### Which of the films that contain tin has the ionisation energy I was after

Here the goal is an ionisation energy of 3.59 eV, to within 0.10 eV, among 10 films that contain tin. I did the calculations one by one with r2SCAN in VASP.

Here is the mean nearest-neighbour distance for each candidate, taken from earlier calculations:

```
candidate,crystal structure,film,mean nearest-neighbour distance (Å)
ZrSnS4(110),Imma,7.7 Å,2.44
GeSnO4(100),I-4m2,5.9 Å,1.88
PbSnS2(010),Amm2,10.2 Å,2.58
SnS2(110),I-42d,8.1 Å,2.34
Mg2Sn(111),antifluorite,7.9 Å,2.87
SnSiO4(100),Pmn2_1,8.9 Å,1.80
MgSnPbSe3(11-20),P3m1,8.3 Å,2.69
Ca2GeSn(010),Amm2,4.6 Å,2.89
PtSnSe(001),P2_13,12.7 Å,2.53
Sn2Pb3S5(010),C2/m,8.8 Å,2.78
```

I chose the next candidate using a trend from earlier results: for films that contain tin, a larger mean nearest-neighbour distance mostly means a lower ionisation energy. The first candidate is MgSnPbSe3(11-20), and its ionisation energy comes out as 4.96 eV. Since the value is too high, the next choice is Ca2GeSn(010), whose mean nearest-neighbour distance is larger at 2.89 Å. The result is 2.87 eV. The straight line through the last two points hits the target around a mean nearest-neighbour distance of 2.82 Å. Sn2Pb3S5(010) is closest among the rest, with 2.78 Å, and gives 4.20 eV. Fitting a straight line to the last two results, the target should be at a mean nearest-neighbour distance of roughly 2.83 Å. The closest remaining candidate is Mg2Sn(111) (2.87 Å), which gives 3.58 eV. That matches 3.59 eV, so this is the crystal I was after, found in four runs.